For CuAuIBr (Pmm2), the lattice parameter b depends on the pressure. We look for the setting that gives 4.16 Å, within 0.01 Å, using PBEsol in VASP. The available settings are limited to 0, 1.5, 3 and 4.5 GPa. Other settings cannot be computed.

The search begins at 0 GPa, and this run gives 4.26 Å. Here the result is too high. Since pressure usually shortens the lattice parameters, we can tell where to look rather than guess. The next run uses 3 GPa, and it yields 4.16 Å. That is close enough to 4.16 Å, and we can stop here.